### Finding the strain along [100] under uniaxial stress that gives TaW2 (Fmmm) a chosen transverse strain

For TaW2 (Fmmm), we look for the strain along [100] under uniaxial stress at which the transverse strain equals 0.346 % within 0.060 %. Each run uses PBEsol in VASP. Our calculations admit no settings other than -2, -1, +1 and +2 %.

We begin at +2 % and obtain -0.575 %. So far the value is too low. Given that a crystal that is stretched in one direction usually shrinks across it, the search turns to +1 %, where the calculation yields -0.290 %. Drawing a straight line through the last two results, we expect the target at about -1.2 %. The nearest setting we can use is -1 %, which yields 0.308 %. The value falls within the tolerance, which concludes the search.